The question was at which biaxial strain in the (11-20) plane the maximum zone-centre phonon frequency without LO shift of MoSe2 (P6_3/mmc) reaches 326.66 cm⁻¹, to within 0.50 cm⁻¹. I've tried to answer it with rVV10 calculations in the unnamed code. Bear in mind that the only settings available for runs are -1.5, 0, +1.5 and +3 %.

The first run, at 0 %, gave 330.61 cm⁻¹. That is above the target. To see which way the value moves, a second run was needed, and at +3 % it gave 325.08 cm⁻¹.

Drawing a straight line through the last two results gives about +2.1 % for the target. The closest setting I could use was +1.5 %, and there the result was 327.81 cm⁻¹. So the search ends without a match. The target, 326.66 cm⁻¹, falls between the results for the neighbouring settings +1.5 % and +3 %, and neither is within the tolerance. The closest result is 327.81 cm⁻¹, for +1.5 %. On a straight line between the two, the target would be met at about +2.1 %.